### Selection of a crystal of prescribed minimum direct gap from crystals of space group P3m1 that contain iodine

For 8 crystals of space group P3m1 that contain iodine, the minimum direct gap is computed candidate by candidate with optB88-vdW in SIESTA until one reaches 1.774 eV within 0.040 eV.

The volume per atom of the candidates, known from previous calculations, is listed below.

| candidate | volume per atom (Å³) |
|---|---|
| Ba3SnI8 | 47.9 |
| Bi2Te2ICl | 36.5 |
| Sr3SnI8 | 44.0 |
| Ca3SnI8 | 40.4 |
| SnPb3I8 | 42.6 |
| Sb2Te2ICl | 34.8 |
| Sc2Te2ICl | 31.0 |
| Ge3SnI8 | 37.8 |

Previous results for crystals of space group P3m1 that contain iodine establish a tendency for the minimum direct gap to be larger where the volume per atom is larger. The search makes use of this.

1. Initial candidate: SnPb3I8, with 2.064 eV.
2. Since the result is too high, the next candidate has a smaller volume per atom. Ca3SnI8, with 40.4 Å³, gives 2.358 eV.
3. Ca3SnI8 departs from the assumed trend, so factors other than volume per atom also contribute. The search continues. The next candidate, Sb2Te2ICl, has a smaller volume per atom of 34.8 Å³, chosen because the last result was too high. Its result is 0.639 eV.
4. The last two points, taken as linear, give a volume per atom of about 38.5 Å³ for the target. The nearest remaining candidate, Ge3SnI8 with 37.8 Å³, gives 1.754 eV.

This crystal meets the criterion. The search ends after four runs.